**A target effective hole mass among crystals of space group P6_3mc**

Target: an effective hole mass of 0.242 mₑ, give or take 0.030 mₑ. Candidates: 13 crystals of space group P6_3mc. Method: PBE in VASP, one crystal per run. The table lists the minimum direct gap of every candidate, taken from earlier calculations.

```
candidate  minimum direct gap (eV)
ZnSe                         1.148
ZnS                          2.045
MgS                          3.365
AlGa2As3                     0.509
CdS                          1.055
VGaC2                        0.771
AlGa2N3                      2.324
ZrSi2C3                      0.668
La4MgS6O                     2.835
K6ZnSe4                      1.691
Ga2InN3                      0.453
NbInC2                       0.984
AlGa2P3                      1.539
```

Earlier results for crystals of space group P6_3mc show that those with a larger minimum direct gap mostly have a larger effective hole mass. That guides the choice here. ZrSi2C3 first. Its effective hole mass is 0.314 mₑ. Too high. So next a crystal with a smaller minimum direct gap: Ga2InN3, whose minimum direct gap is 0.453 eV. It gives 0.230 mₑ. That fits, so the search stops with this crystal after two runs.